Task: pick out, from 8 crystals that contain gallium, one with an effective electron mass of 0.33 mₑ (within 0.01 mₑ). The effective electron mass comes from rSCAN runs in VASP, one crystal per run. Structural relaxation was done first, with PBEsol, not with the method used for the values here.

Each candidate's band gap is already known from earlier work. Here they are.

```
candidate          band gap (eV)
AlGa3In2As5P (Cm)          0.829
ScGa3O6 (Cm)               3.396
AlGa2P2N (Cm)              0.730
AlGa3In2AsP5 (Cm)          1.431
Sr2GaSbO6 (Fm-3m)          1.755
Al3Ga4As7 (R3m)            1.325
Ga2InAs2P (Imm2)           0.764
Al2Ga3Sb5 (Imm2)           0.824
```

Among crystals that contain gallium, a larger band gap mostly goes with a larger effective electron mass. We use this to choose the next candidate.

First up is AlGa2P2N, with a result of 0.16 mₑ. Too low. The next candidate should have a larger band gap. We take Sr2GaSbO6 (1.755 eV), which gives 0.22 mₑ. A larger band gap should bring the value up. So we try ScGa3O6, at 3.396 eV. The result is 0.32 mₑ. This is the crystal we were looking for.